The task: find, among 10 crystals that contain gallium, a crystal whose effective electron mass comes within 0.02 mₑ of 0.20 mₑ. The unnamed code computes one candidate after the other with r2SCAN.

The table below shows the band gap of every candidate, taken from earlier calculations.

| candidate | structure | band gap (eV) |
|---|---|---|
| YGa2BN4 | P3m1 | 2.06 |
| GaAuSiSe4 | I-4 | 1.50 |
| Ga2In4As3P3 | Cm | 0.63 |
| Li2Ga2SeS3 | C2 | 3.35 |
| Ga4SiSnO10 | Amm2 | 3.04 |
| La2GaAg3O6 | C2/m | 2.35 |
| Al2GaBN4 | Pm | 3.89 |
| Y3Ga2InN6 | P3m1 | 1.24 |
| AlGa2In3As6 | P3m1 | 0.35 |
| NbGaO4 | P2/c | 3.59 |

The search draws on a trend in earlier results for crystals that contain gallium. Those with a larger band gap mostly show a larger effective electron mass.

For Ga4SiSnO10, the first candidate, the calculation returns 0.32 mₑ. Since the value lies above the target, we choose La2GaAg3O6 for its smaller band gap, 2.35 eV. Its result is 0.63 mₑ. La2GaAg3O6 goes the wrong way, which shows that the band gap alone does not decide the outcome. We carry on. To bring the value down, we try Ga2In4As3P3, with a band gap of 0.63 eV, which is smaller. It returns 0.05 mₑ. On a straight line, the target sits at a band gap around 1.07 eV. We pick Y3Ga2InN6, whose band gap of 1.24 eV comes closest, and obtain 0.21 mₑ. That matches the target of 0.20 mₑ, and the search ends after four runs.